We have 13 crystals of space group P3m1 that contain oxygen and want one with a mean nearest-neighbour distance of 2.21 Å, give or take 0.02 Å. The mean nearest-neighbour distance is calculated with r2SCAN+rVV10, using the unnamed code, for one crystal at a time.

We do know one thing in advance: the mean atomic mass of each candidate, listed below.

```
candidate	mean atomic mass (u)
W2MoO6	62
Si3CO8	19
Si3SnO8	28
MgZnO2	30
K3NaTeSeO8	34
Pt4SeS3O4	85
ZnSiGe2O5	35
CaZnO2	34
ZnGe2SnO5	45
GePbCO	77
SrGeCO	47
MgZn3O4	36
Zn5CdO6	45
```

Among crystals of space group P3m1 that contain oxygen, a higher mean atomic mass has mostly gone with a larger mean nearest-neighbour distance in earlier results. This tells us where to look first.

1. The search starts at CaZnO2, and the mean nearest-neighbour distance we obtain is 2.02 Å.
2. Since we are below the target, we move to a higher mean atomic mass. The candidate is SrGeCO (47 u), and it gives 2.09 Å.
3. Drawing a straight line through the two latest results, we expect the target at a mean atomic mass of about 69 u. We take W2MoO6, at 62 u, and obtain 2.03 Å.
4. The result for W2MoO6 moved away from the target, against the rule of thumb. So mean atomic mass is not all that counts, and we carry on with the search. Since we are below the target, we move to a higher mean atomic mass. The candidate is GePbCO (77 u), and it gives 2.12 Å.
5. Too low. We therefore choose Pt4SeS3O4, with a higher mean atomic mass of 85 u, and obtain 2.22 Å.

This crystal is the one we were looking for, since its result lies within the tolerance of the target.